Search over share of Ta replaced by Nb for a target band gap of TaNO (C2/m)

The question addressed is at which share of Ta replaced by Nb the band gap of TaNO (C2/m) reaches 2.39 eV, within 0.03 eV. This is answered by r2SCAN calculations in VASP. Runs are possible at 0, 25, 75 and 100 % and at no other settings.

A first run was made at 100 %, giving 1.99 eV.

As the value from the first run, made at the edge of the available settings, was too low, only settings on one side are left to be considered. The run with 25 % gives 2.37 eV. The tolerance is met, so the search is ended here.